## Target volume per atom for GaAlN2 (Pm): search over the biaxial strain in the (100) plane

We search for the biaxial strain in the (100) plane that brings the volume per atom of GaAlN2 (Pm) to 8.754 Å³ ± 0.020 Å³. All runs use PBEsol in VASP. The available settings are -1.5, -0.75, 0, +0.75 and +1.5 %. No other settings can be run.

The search begins at 0 %, which gives 8.853 Å³. The current result is too high. It is known that stretching a crystal usually gives it more volume. This points to -0.75 %, which gives 8.752 Å³. This is within the tolerance, so the search ends. The exact target of 8.754 Å³ lies at about -0.735 %, by interpolation between runs.